Our question is at what share of Si replaced by Sn the volume per atom of SiGe (wurtzite) reaches 24.9 Å³, allowing a tolerance of 0.4 Å³. To answer it, we run calculations with r2SCAN in the unnamed code. Only 0, 33.3, 50, 83.3 and 100 % are available as settings for the runs, and any answer must be chosen from among them.

The first run is made at 100 % and gives a value of 28.7 Å³. Since the first run sat at the edge of the available settings and its value was too high, all remaining candidates lie on one side. Of these, 83.3 % comes next, and it gives 27.3 Å³. A straight line through the last two runs reaches the target at about 55 %. The nearest setting available is 50 %, and it gives 24.7 Å³. This is close enough to 24.9 Å³ to count as a match, so no further runs are needed. In total we made three runs.